This search looks for the biaxial strain in the (001) plane at which the density of Si2GeSn3N8 (Pm) comes to 5.128 g/cm³, within 0.007 g/cm³, using PBE in Quantum ESPRESSO. We can run calculations only at -0.75, 0, +0.75 and +1.5 %.

We start at 0 % and obtain 5.080 g/cm³. The value so far is too low. Since stretching a crystal usually lowers its density, the search moves to -0.75 %, which gives 5.126 g/cm³. This lies within the tolerance of the target, so the search ends here.